For NiCu (R-3m), the biaxial strain in the (0001) plane that gives an in-plane stress of 4.0 GPa, within 0.8 GPa, is sought with PBEsol calculations in VASP. Runs can be made at -2, -1, +1 and +2 % and at no other settings.

Starting at -1 % gives -4.3 GPa. The current value is too low. As more stretching needs more tensile stress, the search steps to +2 % and obtains 7.2 GPa.

A linear estimate from the last two runs puts the target near +1.2 %. The closest setting, +1 %, yields 3.8 GPa. That meets the target of 4.0 GPa within tolerance. The search stops here, after three runs.